**Search over biaxial strain in the (100) plane for a set minimum direct gap of TiO2 (Pnma)**

Aim: find the biaxial strain in the (100) plane at which TiO2 (Pnma) has a minimum direct gap of 4.286 eV (tolerance 0.009 eV). Method: HSE06, run in the unnamed plane-wave code. We are restricted to -1.2, 0, +1.2 and +2.4 %. Any other setting cannot be run.

At 0 % the result is 4.270 eV. Too low so far, and one run does not show which way to move. Second run at +2.4 %: 4.150 eV.

Since the last step went away from the target, the next run is at -1.2 %, on the other side. It gives 4.314 eV. Between -1.2 % and 0 % there is no further setting, and the target of 4.286 eV sits between them. Neither result is within tolerance. Nearest: 0 %, giving 4.270 eV. Interpolating linearly gives about -0.4 %.